Finding the biaxial strain in the (11-20) plane that gives MgTe (wurtzite) a chosen mean nearest-neighbour distance

The aim here is a mean nearest-neighbour distance of 2.799 Å for MgTe (wurtzite), to within 0.002 Å, by adjusting the biaxial strain in the (11-20) plane. Each trial is a calculation with PBEsol in VASP. Only the following settings can be computed: -2, -1, 0, +1 and +2 %.

The search opens at 0 %, with a result of 2.788 Å. With the current result too low, physics offers a clear hint: stretching a crystal usually moves its atoms apart. Following that hint, the search moves to +1 %, which gives 2.793 Å. Following a straight line through the latest two runs leads to roughly +2.2 %. At +2 %, the closest setting, the value is 2.800 Å. This result is within the tolerance, which brings the search to an end.